## A search of single layers for a given ionisation energy

Which of 9 single layers has an ionisation energy of 7.01 eV, within 0.04 eV? The ionisation energy is calculated with r2SCAN in the unnamed code, one candidate at a time. The crystal structures were relaxed beforehand with PBEsol.

We start from earlier calculations of the band gap. The table gives it for every candidate.

| candidate | band gap (eV) |
|---|---|
| CrBr3 | 2.314 |
| MnPO3 | 2.434 |
| CrCoS2Br2 | 0.152 |
| CoNiO4 | 0.212 |
| Mn2NiPtCl8 | 1.000 |
| CrIBr2 | 1.949 |
| MnFeBr4 | 0.000 |
| CrI3 | 1.609 |
| MnNiCl4 | 1.574 |

We rely on a trend seen in single layers. There, the ionisation energy is mostly higher when the band gap is larger. The trend applies only to single layers.

For the first candidate, MnFeBr4, the ionisation energy is 5.49 eV.

The value falls short. A larger band gap should help, so CrIBr2 (1.949 eV) is next. It gives 6.48 eV.

This is too low. The next candidate should have a larger band gap. MnPO3, at 2.434 eV, gives 7.03 eV.

Its result lies within the tolerance of the target value, 7.01 eV. This crystal is the one sought.